Our question is simple to state: what share of Sr replaced by Ca brings the transverse speed of sound of SrO (rock salt) to 3.4 km/s, to within 0.1 km/s? Calculations with PBEsol in Quantum ESPRESSO will tell us. Runs are available at 0, 25, 50, 75 and 100 % and at no other settings.

Starting at 50 %, the calculation returns 3.9 km/s. We are above the target, so we need a second point to see the trend. At 100 % we get 4.8 km/s. Drawing a straight line through the last two results, we expect the target near 22 %. We run at 25 %, the closest setting we can use, and get 3.7 km/s. A straight line through the last two runs reaches the target at about 5 %. The nearest available setting is 0 %, which gives 3.4 km/s. That is within the tolerance, and no further runs are needed.